Using PBEsol in VASP, we will calculate the band gap of 12 crystals that contain lithium one by one until we find one at 2.7 eV, allowing a deviation of 0.2 eV. Before we start, let's look at the mean nearest-neighbour distance of each candidate, as found in earlier calculations.

```
candidate            mean nearest-neighbour distance (Å)
SrLi2 (cubic Laves)                               3.3981
Li3TaNb2O9 (Cm)                                   1.9054
LiAlCd2Te4 (I-42m)                                2.6873
Li6PIO5 (F-43m)                                   1.8758
Li3WCl6 (Fm-3m)                                   2.5766
Li2TaNbO6 (Amm2)                                  1.8971
LiAuSb (P-43m)                                    2.7566
BaLiTiNbO6 (F-43m)                                2.1304
Li2HgSiTeSe3 (Cm)                                 2.4189
LiMgBO3 (C2/c)                                    1.6056
LiTaSe3 (R-3c)                                    2.5209
Li2Ga2Se3S (Cm)                                   2.3504
```

For crystals that contain lithium, earlier results show a common pattern: when the mean nearest-neighbour distance is larger, the band gap is mostly smaller. Let's use that to pick candidates.

To start, we calculate SrLi2 and obtain 0.0 eV. That falls short, so the next candidate is LiAlCd2Te4, with a smaller mean nearest-neighbour distance of 2.6873 Å. Its result is 1.5 eV. From the last two results, a linear estimate points to a mean nearest-neighbour distance of roughly 2.1187 Å. We try BaLiTiNbO6, whose mean nearest-neighbour distance of 2.1304 Å is nearest, and obtain 1.7 eV. This is too low, so a crystal with a smaller mean nearest-neighbour distance is taken next: Li6PIO5, with 1.8758 Å. It gives 5.2 eV. Using a straight line through the two latest results, the estimate is a mean nearest-neighbour distance of about 2.0577 Å. Of the candidates left, Li3TaNb2O9 (1.9054 Å) is closest, and its result is 2.7 eV. Here we have found the crystal we wanted, after five runs.